PBEsol calculations in VASP 6.6.1 are used to find at which thickness of a film with (10-10) faces the net spin moment per atom of NiCu (R-3m) equals 0.206 μB, within 0.005 μB. Calculations can be carried out only at the following settings: 3.6, 4.3, 5 and 5.7 Å.

The search starts at 3.6 Å, which gives 0.258 μB. With the first run at the end of the available range and its result too high, all remaining candidates lie on one side. 5 Å is tried next and gives 0.204 μB. That result lies within the tolerance, so the search stops here after two runs.